Finding the biaxial strain in the (001) plane that gives SiSn (Pmma) the wanted maximum zone-centre phonon frequency without LO shift

This search concerns SiSn (Pmma). We want the biaxial strain in the (001) plane at which its maximum zone-centre phonon frequency without LO shift is 428.60 cm⁻¹, within 1.00 cm⁻¹. All runs use PET-MAD-S 1.6 in UPET 0.3.1. Only the settings -2.4, -1.6, -0.8 and 0 % can be used for the runs.

First we calculate at -1.6 %. This gives 446.26 cm⁻¹. This is too high. One run does not show which way to go. So we make a second run at -0.8 %. It gives 437.53 cm⁻¹. From the last two runs, a straight line points to about +0.02 %. We use 0 %, the nearest available setting. The result is 428.47 cm⁻¹. That meets the target of 428.60 cm⁻¹. No more runs are needed.